The target is a band gap of 1.328 eV with a tolerance of 0.070 eV, among 8 crystals that contain tin. Calculations use HSE06+D3(BJ) in the unnamed plane-wave code, one candidate at a time. Structure relaxation had been done beforehand with r2SCAN+D3(BJ). The candidates and their known mean atomic masses:

| candidate | mean atomic mass (u) |
|---|---|
| Pt2Sn3S10 (C2/m) | 71 |
| SnH20Se2C8Cl4 (P2_1/c) | 15 |
| HfSnS4 (P-3m1) | 71 |
| SnSe2 (CdI2 type) | 92 |
| Nb2Sn3S10 (C2/m) | 58 |
| Sn2O3 (C2/m) | 57 |
| Sn4Se7S (Cm) | 88 |
| ZrTaSn2Se8 (P2/m) | 95 |

Earlier results for crystals that contain tin show that those with a higher mean atomic mass mostly have a smaller band gap. This guides the choice.

The first calculation, for HfSnS4, gives a band gap of 1.903 eV. The last result is above the target, so Sn4Se7S follows, whose mean atomic mass of 88 u is higher. It yields 1.372 eV. With this result, the crystal fits the target of 1.328 eV, and no further candidates are needed. The search took two runs.